## Finding a crystal with a wanted band gap among crystals of two elements

The aim is to find, among 16 crystals of two elements, a crystal whose band gap is 2.00 eV within 0.20 eV. Each candidate is calculated in turn with PBE+SOC in the unnamed code. Already available for each candidate is its mean atomic mass, as follows.

```
candidate     structure  mean atomic mass (u)
InAs          rock salt                    95
CdSe          rock salt                    96
GaAs               Imm2                    72
CdS            wurtzite                    72
NbTe2         CdI2 type                   116
GaAs               Pmm2                    72
GeO2             rutile                    35
PbF2           fluorite                    82
Li2Te      antifluorite                    47
GaSb        zinc blende                    96
ZrO2           P4_2/nmc                    41
BAs         zinc blende                    43
BeTe        zinc blende                    68
BiTe3               R3m                   148
Rb2S       antifluorite                    68
RbH           rock salt                    43
```

For crystals of two elements, earlier results show that the band gap is mostly smaller when the mean atomic mass is higher, so the next candidate is chosen with that in mind.

The search starts with InAs, which gives 0.00 eV.

The value falls short, so the next candidate has a lower mean atomic mass: BAs (43 u), giving 1.14 eV.

Since the value is too low, GeO2 follows, with its lower mean atomic mass of 35 u. The result is 1.91 eV.

It is therefore the crystal that was sought, and no further candidates need checking.